For Rh (fcc), the biaxial strain in the (001) plane is sought at which the volume per atom comes to 13.52 Å³ (within 0.02 Å³). The runs use r2SCAN in the unnamed plane-wave code. The accessible settings are limited to -1.5, -0.75, 0, +0.75 and +1.5 %.

The first run, at 0 %, gives 13.73 Å³. So far the value is too high, and stretching a crystal usually gives it more volume. Hence the next run uses −0.75 %. Result: 13.62 Å³. Drawing a straight line through the last two results puts the target near −1.43 %. The run at −1.5 %, the nearest setting, gives 13.51 Å³. That is within the tolerance. The search stops here, after three runs.